Which of 11 crystals that contain selenium has a minimum direct gap of 0.96 eV, within 0.02 eV? The minimum direct gap is calculated for one candidate at a time with PBEsol+D3(BJ) in GPAW. All structures used here were relaxed beforehand with PBE+D3(BJ). The mean atomic mass of each candidate is already known and is listed below.

```json
[
  {"candidate": "Ga2SeS (P-3m1)", "mean atomic mass (u)": 62.62},
  {"candidate": "Ga2In6Se5S3 (Pm)", "mean atomic mass (u)": 82.46},
  {"candidate": "SnSeS (P6_3mc)", "mean atomic mass (u)": 76.58},
  {"candidate": "Bi2TeSeS (R3m)", "mean atomic mass (u)": 131.32},
  {"candidate": "Ga6In2Se5S3 (P3m1)", "mean atomic mass (u)": 71.19},
  {"candidate": "Sn3SeS5 (Cm)", "mean atomic mass (u)": 66.16},
  {"candidate": "SiSe2 (I-42d)", "mean atomic mass (u)": 62.01},
  {"candidate": "Ga3Se2S (Cm)", "mean atomic mass (u)": 66.53},
  {"candidate": "GaIn3Se2S2 (P3m1)", "mean atomic mass (u)": 79.53},
  {"candidate": "Sn2SeS3 (Pmc2_1)", "mean atomic mass (u)": 68.76},
  {"candidate": "SbSeS (C2/m)", "mean atomic mass (u)": 77.60}
]
```

In crystals that contain selenium, as earlier results show, those with a higher mean atomic mass mostly have a smaller minimum direct gap. The search is directed accordingly.

A first calculation for SnSeS yields 0.87 eV.

The value falls short of the target, so we turn to a lower mean atomic mass and calculate Ga6In2Se5S3 (71.19 u), which yields 0.67 eV.

The calculation for Ga6In2Se5S3 does not follow the rule of thumb, since the result moves away from the target. Other factors besides the mean atomic mass matter, so we continue. Since the result is too low, the next candidate should have a lower mean atomic mass. We choose SiSe2, with 62.01 u, and obtain 2.37 eV.

The last two results define a straight line that reaches the target at a mean atomic mass of about 69.62 u. The nearest candidate still available is Sn2SeS3, with 68.76 u, and its result is 0.74 eV.

A straight line through the last two results puts the target at a mean atomic mass of about 67.85 u. Of the crystals left, Ga3Se2S comes nearest, with 66.53 u, and gives 0.95 eV.

This crystal matches the target of 0.96 eV within the tolerance and is the one that was looked for.